Which of 16 point defects in crystals that contain zinc had a defect formation energy of 5.50 eV, within 0.20 eV? To find out, we calculated the defect formation energy of one candidate at a time, using r2SCAN+D4 in the unnamed code. We began by looking up the outward shift of the neighbours of each candidate, which earlier calculations had already provided. These values are collected here.

\begin{tabular}{lrrr}
\hline
candidate & crystal structure & defect & mean outward shift of neighbours (Å) \\
\hline
MgZn3Cd2O6 & Cm & O vacancy (site 1 of 6), cell of 35 atoms & -0.165 \\
Zn3Ga2Se6 & R3 & Zn vacancy, cell of 43 atoms & -0.388 \\
Zn3CdTe2SeS & Cm & Se-on-Te antisite, cell of 32 atoms & -0.133 \\
Mg3ZnO4 & Cmmm & Zn vacancy, cell of 31 atoms & 0.109 \\
MgZnO2 & R-3m & Zn vacancy, cell of 31 atoms & 0.105 \\
MgZnCdTe3 & P3m1 & Zn-on-Cd antisite, cell of 24 atoms & -0.139 \\
ZnO & zinc blende & Zn vacancy, cell of 31 atoms & 0.171 \\
MgZnCdO3 & P3m1 & Cd vacancy, cell of 23 atoms & 0.099 \\
ZnCd5Se3S3 & P3m1 & Se vacancy (site 2 of 3), cell of 47 atoms & -0.487 \\
Zn2Cd2SeS3 & P3m1 & Se vacancy (next to 4 Cd), cell of 47 atoms & -0.563 \\
Zn4SeS3 & P-43m & S vacancy, cell of 31 atoms & -0.320 \\
Zn3HgS4 & P-4m2 & Hg vacancy, +1.2\% biaxial strain in the (001) plane, cell of 31 atoms & -0.191 \\
Zn3Hg2SeS4 & R3m & Se-on-S antisite (next to 1 Hg and 3 Zn), cell of 30 atoms & 0.088 \\
Zn7Te4S3 & Imm2 & S vacancy (site 1 of 2), cell of 27 atoms & -0.122 \\
MgZnSiO4 & Imma & Zn vacancy, cell of 27 atoms & 0.084 \\
Zn4Cd2Te3S3 & Cm & Te vacancy (site 1 of 3), cell of 35 atoms & -0.098 \\
\hline
\end{tabular}

Our choice was guided by earlier results for point defects in crystals that contain zinc. In those, a larger outward shift of the neighbours had mostly come with a higher defect formation energy.

The search started with the S vacancy in Zn7Te4S3. The calculation gave 4.03 eV.

We were below the target. Following the rule of thumb, we tried the Zn vacancy in MgZnSiO4, whose outward shift of the neighbours of 0.084 Å is larger. The result was 5.47 eV.

This was the crystal we had been looking for, so the search stopped here.